The aim is a mean nearest-neighbour distance of 2.661 Å for Sr2H2BrCl (P4mm), within 0.002 Å, by changing the shear strain between [110] and [001]. Each setting was calculated with rev-vdW-DF2, using CP2K. One thing to be aware of is that the setting cannot be varied freely. Runs are possible at 0, +2.25, +4.5 and +6.75 % and at no other values.

The first run, at 0 %, gives 2.704 Å.

Starting at an extreme setting has a useful consequence here: the value was too high, so every remaining candidate lies on the same side. The next run used +4.5 % and returned 2.675 Å.

Drawing a straight line through the last two results puts the target at roughly +6.7 %. The closest setting I could use is +6.75 %, and it gives 2.660 Å.

That is close enough to 2.661 Å, so no further runs were needed.